The target is a maximum gap near the Fermi level of 0.59 eV, within 0.10 eV, among 14 cadmium-doped crystals. Each candidate is calculated in turn with r2SCAN+rVV10, using the unnamed code. From earlier calculations, the change in volume per atom of every candidate is already known:

```
candidate   crystal structure                      defect  change in volume (%)
PbTiO3                   P4mm  Cd-doped, cell of 40 atoms                 5.880
SnS2                CdI2 type  Cd-doped, cell of 27 atoms                -2.841
LaYAl2O6                  R32  Cd-doped, cell of 40 atoms                 4.187
ZnSe              zinc blende  Cd-doped, cell of 54 atoms                 0.907
TiZnO3                    R3c  Cd-doped, cell of 40 atoms                 1.468
GeSb4Te7                P-3m1  Cd-doped, cell of 48 atoms                -1.518
MgMnCr4Se8              F-43m  Cd-doped, cell of 28 atoms                 1.750
GaSb              zinc blende  Cd-doped, cell of 54 atoms                 0.555
LiAuF6                    R-3  Cd-doped, cell of 32 atoms                 0.487
In3AgP2Se2              P-4m2  Cd-doped, cell of 32 atoms                -0.407
AlGa5N6                  P3m1  Cd-doped, cell of 48 atoms                 1.449
ScAlGaInO6                 R3  Cd-doped, cell of 40 atoms                 3.167
AgGaS2                  I-42d  Cd-doped, cell of 32 atoms                 1.473
AlGa2In3N6               P3m1  Cd-doped, cell of 36 atoms                 1.879
```

Within cadmium-doped crystals, earlier results link a larger change in volume per atom to a larger maximum gap near the Fermi level in most cases, which guides the choice of candidates. Cd-doped ScAlGaInO6 comes first. Its maximum gap near the Fermi level is 3.24 eV. Too high a value calls for a smaller change in volume per atom. The candidate Cd-doped In3AgP2Se2, with -0.407 %, is calculated next and gives 0.56 eV. That value meets the target of 0.59 eV, so this crystal is the one looked for.